For 11 crystals of space group P3m1, the minimum direct gap is calculated successively with GLLB-SC in GPAW until one is found with a value of 3.1 eV, within 0.1 eV. Prior to these calculations, the structures were relaxed with PBEsol. The following table lists the candidates together with their mean atomic mass, which is already known.

| candidate | mean atomic mass (u) |
|---|---|
| TiSi2C3 | 23 |
| Zn3Cd2HgTe6 | 116 |
| AlB3N4 | 14 |
| ZnCd7Te8 | 117 |
| Zn2HgTe3 | 119 |
| ZnCd2Se3 | 88 |
| Al5GaSb6 | 78 |
| TiSi3C4 | 23 |
| SrAlSiH | 36 |
| Mg3Zn5SeS7 | 44 |
| MgCd2S3 | 58 |

Earlier results for crystals of space group P3m1 show that those with a higher mean atomic mass mostly have a smaller minimum direct gap, and this tendency guides the choice of candidates.

The first calculation concerns Zn3Cd2HgTe6 and yields a minimum direct gap of 0.9 eV. Since the value falls short of the target, the search turns to a crystal with a lower mean atomic mass, namely MgCd2S3 (58 u). The result is 3.1 eV. With 3.1 eV, MgCd2S3 satisfies the target of 3.1 eV, after two runs.